## Target in-plane stress for Hf4Co4Ge7 (I4/mmm) through adjustment of the biaxial strain in the (001) plane

This section describes a search: at which biaxial strain in the (001) plane does the in-plane stress of Hf4Co4Ge7 (I4/mmm) come to 3.6 GPa, within 0.4 GPa? The calculations were done with PBE, using the unnamed plane-wave code. The choice is limited to -1, -0.5, +0.5 and +1 %. Runs at other settings are not possible.

A first run at +0.5 % yields 1.8 GPa. The result so far is too low, and more stretching needs more tensile stress. On that basis the search continues with +1 %, which returns 3.5 GPa. This meets the target of 3.6 GPa within the tolerance, so no further runs are needed.